This page tracks a search through 15 crystals that contain zirconium for a band gap of 0.92 eV within 0.20 eV, with each candidate calculated separately in VASP 6.6.1 at the HSE06 level. The geometries were taken from an earlier relaxation with r2SCAN. The following table lists the mean atomic mass of all candidates, which is already available.

```
candidate              mean atomic mass (u)
ZrAgGe2 (P4/nmm)                      86.09
ZrHfN2O (Cm)                          62.75
Sr2ZrSnO6 (I4/m)                      48.12
Ca2ZrTiO6 (Fm-3m)                     31.52
ZrHf3Se8 (P2/m)                      104.87
Ba3ZrTi2O9 (Pmm2)                     49.53
Zr2HfVN4 (Pmm2)                       58.49
Zr2SnPb3O9 (Amm2)                     71.12
ZrRuPb2O6 (P4/mmm)                    70.27
ZrHfSn2O8 (Pm)                        52.93
Zr2HfSnO8 (C222)                      50.64
ZrGaAu (half-Heusler)                119.31
Zr2HfTiO8 (Amm2)                      44.73
BaZrSe3 (Pnma)                        93.09
Zr2HfGeO8 (C222)                      46.80
```

Among crystals that contain zirconium, a higher mean atomic mass has mostly gone together with a smaller band gap in earlier results. We use this to choose the next candidate.

Starting with ZrHf3Se8, the band gap is 0.68 eV. Below target. A candidate with a lower mean atomic mass is taken: BaZrSe3, mean atomic mass = 93.09 u, giving 1.05 eV. With this result the search is complete, as this crystal is the one we set out to find.